Finding a crystal with a given longitudinal speed of sound among crystals of space group Pmmm

The question here is which of 12 crystals of space group Pmmm has a longitudinal speed of sound of 5.1 km/s, to within 0.1 km/s. We calculate the longitudinal speed of sound for one candidate at a time with PET-OMat-S in UPET.

Earlier calculations provide the volume per atom for every candidate, shown here.

| candidate | volume per atom (Å³) |
|---|---|
| LiLaCdAs2 | 22.23 |
| Ti4Al7Rh | 15.67 |
| FePd3 | 14.65 |
| Zr5CrN6 | 11.68 |
| NbCoNiIr | 13.35 |
| Ta3NbW4 | 17.11 |
| TaCoRhIr | 14.05 |
| Zn2NiCu | 12.47 |
| TiVSi2 | 13.81 |
| VCr3N4 | 8.76 |
| MnCo3 | 10.78 |
| Mn2AlAu | 14.84 |

In earlier work on crystals of space group Pmmm, the longitudinal speed of sound has generally been lower where the volume per atom is larger, so we pick candidates with that in mind.

1. We start with TiVSi2, which gives 7.0 km/s.
2. Since the value is too high, a crystal with a larger volume per atom comes next. That is Ta3NbW4, at 17.11 Å³, and it yields 4.4 km/s.
3. From a straight line through the last two results, the volume per atom we want is about 16.22 Å³. The nearest remaining candidate is Ti4Al7Rh (15.67 Å³), giving 6.9 km/s.

The results gathered so far, together with the search rule, narrow the volume per atom of the wanted crystal to between 15.67 Å³ and 17.11 Å³. As there are no untried candidates in that range, the search ends here. The closest we got was Ta3NbW4's value of 4.4 km/s.